Question: which of 12 crystals of space group P4/mmm reaches a Young's modulus of 127.29 GPa, to within 10.00 GPa? Candidates are run one after another with MACE-MPA-0 in MACE 0.3.16. The table below lists the volume per atom of each candidate, as found in earlier calculations.

\begin{tabular}{lr}
\hline
candidate & volume per atom (Å³) \\
\hline
CaHfAl2O6 & 10.0 \\
MgNbC2 & 11.4 \\
BaCaRu2O6 & 12.8 \\
ZnCr2Ni3 & 11.5 \\
Rb6IClO2 & 34.4 \\
HfTiC2 & 11.6 \\
BaCaNb2O6 & 13.7 \\
Ba2NbBiO6 & 16.4 \\
CuPbTe2 & 29.0 \\
KCuO & 20.6 \\
CoPdSn4 & 21.8 \\
Sr2HfRuO6 & 13.5 \\
\hline
\end{tabular}

Among crystals of space group P4/mmm, a larger volume per atom has mostly gone with a lower Young's modulus in earlier results, and the search uses that as a guide.

1. The first candidate is Rb6IClO2, with a Young's modulus of 28.57 GPa.
2. Too low. We move to a smaller volume per atom and try CoPdSn4 (21.8 Å³), which gives 74.82 GPa.
3. The result is below the target, so the next candidate should have a smaller volume per atom. Ba2NbBiO6, with 16.4 Å³, comes out at 128.66 GPa.

The search ends with Ba2NbBiO6, at 128.66 GPa, which meets the target of 127.29 GPa.